**Among crystals that contain phosphorus: a crystal with a specified shear modulus**

One candidate at a time, the shear modulus of 10 crystals that contain phosphorus is calculated with MACE-MPA-0 in MACE 0.3.16 until one comes to 14.63 GPa within 3.00 GPa. For each candidate, the formation energy from earlier calculations is as follows.

```
candidate,structure,formation energy (eV/atom)
B4AsP3,P-43m,-0.31
Al5AsP3N,R3m,-0.58
InSnPS6,R3,-0.16
Mg3Si2GeP6,P31m,-0.26
MnCo2WP2,Pmn2_1,-0.55
AlB4AsP4,Imm2,-0.27
B3PN2,Cmc2_1,-0.42
Nb2AsP,Pmn2_1,-0.82
In2BAsP2,I-4m2,0.06
KTi2PC,P4mm,-0.43
```

For crystals that contain phosphorus, earlier data link a higher formation energy to a lower shear modulus in most cases, and this steers the selection. The search starts with KTi2PC, which gives 18.23 GPa. Too high, so the search moves to a higher formation energy and takes B3PN2, with -0.42 eV/atom. The result is 107.47 GPa. The result for B3PN2 moved away from the target, against the rule of thumb, so the formation energy is not all that counts. The search continues. As the value is above the target, In2BAsP2 is chosen next for its higher formation energy of 0.06 eV/atom. It yields 16.48 GPa. Close enough to 14.63 GPa, so this crystal is the one looked for.